Among 13 point defects in crystals that contain silicon, the aim is to find one with a gap between filled and empty levels of 4.066 eV, within 0.200 eV. The gap between filled and empty levels is calculated with HSE06 in the unnamed plane-wave code, one candidate at a time.

Earlier calculations give the distance to the site's neighbours of each candidate. The values are listed below.

```
candidate    crystal structure                      defect  mean distance to neighbours (Å)
SiSn6O8                  F-43m  Pb-doped, cell of 30 atoms                           2.2171
SiGe4SnN8                  I-4  In-doped, cell of 28 atoms                           2.0974
MgSiO3                    Cmcm  Ge-doped, cell of 30 atoms                           1.8800
Cu2SiS3                     Cc                     12.5% V                           2.2469
MgCu2SiS4               Pmn2_1  Sb-doped, cell of 32 atoms                           2.4886
ZnAg2SiO4                   Pc  Cd-doped, cell of 32 atoms                           2.1541
Si6Ge3Sn                  Imm2  As-doped, cell of 30 atoms                           2.4567
WSi2                    P6_222  Sn-doped, cell of 27 atoms                           2.7041
Si3N4                   P6_3/m                    8.33% Pb                           2.0329
ZnCdSi2P4                  I-4  Au-doped, cell of 40 atoms                           2.4333
MgCu2SiSe4              Pmn2_1  Cl-doped, cell of 32 atoms                           2.6001
CuAgHgSiSe4                I-4  Bi-doped, cell of 32 atoms                           2.8485
Y2Si2O7                 P2_1/m  Fe-doped, cell of 44 atoms                           1.7636
```

Earlier results for point defects in crystals that contain silicon show that the distance to the site's neighbours and the gap between filled and empty levels mostly move in opposite directions. This trend guides the choice of candidates.

The search starts with Cu2SiS3 with 12.5% V, which gives 0.942 eV. The result is below the target. Moving to a smaller distance to the site's neighbours leads to Ge-doped MgSiO3, whose distance to the site's neighbours is 1.8800 Å. The calculation gives 6.449 eV. The last two results define a straight line that meets the target at a distance to the site's neighbours near 2.0388 Å. The candidate Si3N4 with 8.33% Pb, with 2.0329 Å, comes closest. The calculation gives 4.113 eV. At 4.113 eV, the value for Si3N4 with 8.33% Pb is close enough to 4.066 eV. The search is complete after three runs.